Wanted is the pressure at which the volume per atom of ErGa3 (Cu3Au type) comes to 16.39 Å³, give or take 0.10 Å³. The answer comes from calculations with AM05+U in VASP. Runs are possible only at 0, 5, 10 and 15 GPa.

A first calculation at 15 GPa yields 15.70 Å³. So far the value is too low. It is known that pressure lowers the volume per atom. This points to 10 GPa as the next setting. The result is 16.34 Å³. This is within the tolerance of the target. The search ends with two runs in total.